The task is to identify which of 12 films that contain copper has a net spin moment per atom of 0.15 μB within 0.03 μB. Candidates are calculated one after another with PBE, using GPAW. Prior to these calculations, all structures had been relaxed with PBEsol.

For each candidate, the density of states near the Fermi level has been obtained in earlier calculations. These values are collected in the table below.

| candidate | crystal structure | film | DOS within 0.2 eV of the Fermi level (states/eV per atom) |
|---|---|---|---|
| Mg2TiAl3Cu2(001) | – | 14 Å, Ti at the surface | 0.5 |
| Ti4CuSi3(100) | – | 13 Å, Cu at the surface | 0.7 |
| CoCuPt(11-20) | P3m1 | 6.6 Å | 1.0 |
| CoCu2(11-20) | CdI2 type | 6.2 Å | 0.8 |
| Al2CoCu3(11-20) | R-3m | 3.9 Å | 0.8 |
| CoCu(0001) | – | 8 Å, Cu at the surface | 0.5 |
| MgFeCuMo(110) | P4mm | 7.5 Å | 0.8 |
| CoCu3(111) | Cu3Au type | 4.1 Å | 1.1 |
| Co2Cu3Ru(11-20) | – | 7 Å, Ru at the surface | 1.0 |
| CoCuAg2(110) | P4mm | 5.8 Å | 0.7 |
| Co3CuPd2(11-20) | – | 8 Å, Cu at the surface | 1.0 |
| CuSnO2(100) | I4mm | 7.7 Å | 0.5 |

Among films that contain copper, earlier results indicate that the net spin moment per atom is mostly larger where the density of states near the Fermi level is higher. This trend was used in selecting candidates.

1. The first candidate is Co2Cu3Ru(11-20), for which a net spin moment per atom of 0.82 μB is obtained.
2. With the result above the target, Mg2TiAl3Cu2(001) is selected next for its lower density of states near the Fermi level of 0.5 states/eV per atom. This yields 0.16 μB.

This is within the tolerance of the target, 0.15 μB, and this crystal is therefore identified as the one sought. The search ended after two runs.